The question is which of 12 crystals of two elements has an effective electron mass of 0.293 mₑ, within 0.040 mₑ. We calculate the effective electron mass one candidate at a time, with AM05 in SIESTA. The table below gives the band gap of the candidates, as found in earlier calculations.

| candidate | band gap (eV) |
|---|---|
| CaTe (rock salt) | 1.6 |
| InP (wurtzite) | 0.7 |
| TiO2 (P6_222) | 3.4 |
| WO3 (P6/mmm) | 0.5 |
| Au2Se (Pn-3m) | 1.7 |
| AlSb (wurtzite) | 1.1 |
| TiO2 (C2/m) | 2.8 |
| HfO2 (rutile) | 3.8 |
| BN (wurtzite) | 5.1 |
| Nb2S5 (Pmmn) | 0.4 |
| Al2O3 (C2/m) | 4.4 |
| SiC (wurtzite) | 2.1 |

For crystals of two elements, earlier results suggest that where the band gap is larger, the effective electron mass is mostly larger as well. That points us toward the next candidate.

1. First we calculate InP and obtain 0.054 mₑ.
2. We are below the target, so we move to a larger band gap and take CaTe (1.6 eV). The result is 0.318 mₑ.

This is the crystal we were looking for, and the search ends here.